### Finding the biaxial strain in its plane that gives C (single layer) a chosen work function

The aim is to find the biaxial strain in its plane at which C (single layer) has a work function of 4.44 eV, to within 0.02 eV. Each trial setting is calculated with PBE using GPAW 26.7.0. Runs are available at 0, +1.2, +2.4 and +4.8 % and at no other settings.

The first run, at 0 %, gives 4.24 eV.

With the starting setting at the edge of what is available and its result below the target, the search can only proceed in one direction. It moves to +1.2 %, where the calculation returns 4.35 eV.

A straight line through the last two runs reaches the target at about +2.2 %. The nearest available setting is +2.4 %, which gives 4.44 eV.

The result is close enough to the target of 4.44 eV, and no further runs are needed.